# Search among films that contain lanthanum for a crystal with a prescribed band gap

To find a crystal among 8 films that contain lanthanum with a band gap of 1.893 eV (within 0.200 eV), candidates were calculated one after another at the WC level using SIESTA 5.4.2. Table entries below give the mean nearest-neighbour distance of each candidate as known from earlier calculations.

```
candidate	crystal structure	film	mean nearest-neighbour distance (Å)
LaVO4(100)	I4_1/amd	11.3 Å	1.83
LaRhGe3(100)	I4mm	8.8 Å	2.58
La3B3Se2O7(010)	–	8 Å, Se at the surface	1.66
LaBO3(010)	–	8 Å, O at the surface	1.58
LaNbO4(001)	I4_1/a	5.7 Å	1.95
LaY2(0001)	–	9 Å, Y at the surface	3.49
La2Sb(100)	I4/mmm	6.9 Å	3.28
LaOF(11-20)	R-3m	6.0 Å	2.39
```

The choice among the candidates is guided by earlier results for films that contain lanthanum, in which a larger mean nearest-neighbour distance mostly came with a smaller band gap.

The search starts with LaRhGe3(100), which yields a band gap of 0.000 eV. Since the result falls short of the target, we moved to a smaller mean nearest-neighbour distance and calculated La3B3Se2O7(010) (1.66 Å), obtaining 1.644 eV. Being too low, this led us to a candidate with a smaller mean nearest-neighbour distance, namely LaBO3(010) (1.58 Å), for which the calculation gives 3.801 eV. The search therefore concludes without finding a suitable crystal. According to the guiding rule and the values obtained so far, the mean nearest-neighbour distance of the wanted crystal should lie between 1.58 Å and 1.66 Å, but every untried candidate lies outside this window. The nearest value, 1.644 eV, was found for La3B3Se2O7(010).